AlCu (P4/mmm): maximum zone-centre phonon frequency without LO shift as a function of biaxial strain in the (110) plane

Calculations with PBE, performed in VASP 6.6.1, were used to establish at which biaxial strain in the (110) plane the maximum zone-centre phonon frequency without LO shift of AlCu (P4/mmm) came to 258.1 cm⁻¹ within a tolerance of 2.0 cm⁻¹. The calculations were restricted to -2, -1, 0, +1 and +2 %, and no other settings were available.

Starting at 0 %, the calculation gave a value of 249.6 cm⁻¹.

The value was below the target. To establish the direction of change, a second run was made at +2 %, and it gave 234.3 cm⁻¹.

Drawing a straight line through the two most recent results gave an estimate of about -1.1 %. At -1 %, the nearest setting available, the value was 257.7 cm⁻¹.

As this was within the tolerance, the search stopped at that point.